Task: find the strain along [100] under uniaxial stress at which the effective hole mass of YCrO3 (Pnma) reaches 2.587 mₑ, within 0.005 mₑ. Calculations with r2SCAN+rVV10 in VASP. Geometry from a prior relaxation with r2SCAN. Runs are available only at -0.8, 0, +0.8 and +1.6 %.

Initial setting 0 %, result 2.618 mₑ.

Above target, direction unknown from one point. Second run at +1.6 % gives 2.683 mₑ.

Estimate by straight line: -0.76 %. Next run at -0.8 %: 2.588 mₑ.

That meets the tolerance. No further runs needed.

The runs so far are listed below in chronological order.

| strain (%) | hole mass (mₑ) |
|---|---|
| 0 | 2.618 |
| 1.6 | 2.683 |
| -0.8 | 2.588 |